Candidates are taken from 10 crystals that contain lithium and calculated one by one with MACE at the MACE-MPA-0 level, until one has a bulk modulus within 3.0 GPa of 99.7 GPa. For each candidate, the mean nearest-neighbour distance from earlier calculations is listed below.

```
candidate            mean nearest-neighbour distance (Å)
Li6BrClO2 (P4/mmm)                                 2.133
Li2Sc2SiGe3O12 (P1)                                1.784
NaLiAl2O4 (C222_1)                                 1.868
Li9Sb2As (Immm)                                    2.701
NaLiCu2O4 (P-1)                                    1.948
Li2SeO4 (Cmcm)                                     1.781
Li3TlTe3 (Pm-3m)                                   3.033
NaLiLa2Sn4O12 (Pm)                                 2.128
Li2Ga2SiGe3O12 (P1)                                1.774
Li6CdCl8 (Fm-3m)                                   2.616
```

The choice of the next candidate follows a trend seen in earlier results for crystals that contain lithium: a larger mean nearest-neighbour distance mostly comes with a lower bulk modulus.

For NaLiAl2O4, the first candidate, the calculation gives 81.9 GPa. This is too low, so a crystal with a smaller mean nearest-neighbour distance is next: Li2SeO4, with 1.781 Å. It gives 54.1 GPa. The result for Li2SeO4 moved away from the target, contrary to the rule of thumb. Mean nearest-neighbour distance is therefore not the only factor. Since the value is below the target, Li2Ga2SiGe3O12 is chosen for its smaller mean nearest-neighbour distance (1.774 Å). Result: 99.2 GPa. The crystal sought has been found, after three runs.